## Selection of a crystal with a specified maximum zone-centre phonon frequency without LO shift from crystals with the Heusler structure

The question addressed was which of 11 crystals with the Heusler structure attains a maximum zone-centre phonon frequency without LO shift of 263 cm⁻¹, within 9 cm⁻¹. The maximum zone-centre phonon frequency without LO shift was calculated successively for single candidates, using r2SCAN with GPAW 26.7.0. The table below gives the previously known mean atomic mass of each candidate.

| candidate | mean atomic mass (u) |
|---|---|
| NaLi2P | 17.0 |
| LiAl2Pd | 41.8 |
| Al2CoCu | 44.1 |
| LiAl2Cu | 31.1 |
| LiGa2Pd | 63.2 |
| YCdAu2 | 148.8 |
| Sc2ZnIr | 86.9 |
| LiPd2Ge | 73.1 |
| TiNbRu2 | 85.7 |
| LiIn2Pd | 85.8 |
| LiAl2Pt | 64.0 |

For crystals with the Heusler structure, it was found earlier that the maximum zone-centre phonon frequency without LO shift is mostly lower where the mean atomic mass is higher. This trend is used in selecting candidates.

1. LiAl2Pt was calculated first, yielding a maximum zone-centre phonon frequency without LO shift of 435 cm⁻¹.
2. The value exceeds the target. Accordingly, YCdAu2, whose mean atomic mass is higher at 148.8 u, was calculated next and yielded 154 cm⁻¹.
3. Since the last result was too low, a candidate with a lower mean atomic mass was taken. For Sc2ZnIr (86.9 u), 260 cm⁻¹ was obtained.

This crystal is therefore the one that was sought, and the search is ended.